# Among crystals of space group Cmmm, a crystal with a given density of states near the Fermi level

Which of 8 crystals of space group Cmmm has a density of states near the Fermi level of 0.7 states/eV per atom, within 0.1 states/eV per atom? The density of states near the Fermi level is calculated with LDA in SIESTA 5.4.2 for one candidate at a time. Prior to the calculations, PBE was used to relax the crystal structures. Each candidate's mean atomic mass is known beforehand and appears in the table below.

```
candidate  mean atomic mass (u)
TaCrS2O2                  54.84
Mn3CoNi4                  57.31
VCrS2O2                   33.18
NiRu                      79.88
CoRu                      80.00
TiTaO4                    48.80
Fe3Ni2Pt                  80.00
NbCrS2O2                  40.17
```

For crystals of space group Cmmm, earlier results indicate that the density of states near the Fermi level is mostly higher where the mean atomic mass is higher. The search uses this as a guide.

1. To begin with, Mn3CoNi4 is calculated and yields 1.1 states/eV per atom.
2. Next, because the value is too high, comes TiTaO4, whose mean atomic mass of 48.80 u is lower. Its result is 0.7 states/eV per atom.

Since this is within the tolerance of the target value, this crystal is the one that was looked for, found after two runs.